Identification of a crystal with the required band gap among crystals of space group P4/mmm that contain iodine

Among 12 crystals of space group P4/mmm that contain iodine, one with a band gap of 0.83 eV within 0.10 eV is searched for. Each candidate is calculated in turn with PBEsol using GPAW 26.7.0.

Earlier calculations give the following values of mean nearest-neighbour distance for the candidates.

| candidate | mean nearest-neighbour distance (Å) |
|---|---|
| Rb2SnPbI6 | 3.33 |
| CsSnIBrCl | 3.10 |
| KBaI2Br | 3.47 |
| CsTiICl2 | 2.81 |
| SrLi4Se2I2 | 2.69 |
| Rb3I2Br | 3.68 |
| YTi2S4I | 2.45 |
| RbPbI2Br | 3.27 |
| CsRbCa2I6 | 3.29 |
| Ti2InS4I | 2.46 |
| K3I2Br | 3.56 |
| Li2SnPbI6 | 3.31 |

Among crystals of space group P4/mmm that contain iodine, a larger mean nearest-neighbour distance has mostly been found together with a larger band gap in earlier calculations, and the search is guided accordingly.

CsRbCa2I6 is calculated first, giving 3.55 eV. Too high. A smaller mean nearest-neighbour distance is chosen next, that of Ti2InS4I (2.46 Å), which yields 0.00 eV. A straight line through the last two points meets the target at a mean nearest-neighbour distance of about 2.65 Å. The nearest remaining crystal is SrLi4Se2I2 (2.69 Å), which gives 2.05 eV. No crystal meeting the target of 0.83 eV was found. The results and the search rule place the required mean nearest-neighbour distance in the interval from 2.46 Å to 2.69 Å, and this interval is not reached by any candidate not yet computed. The result closest to it was that of Ti2InS4I, with 0.00 eV.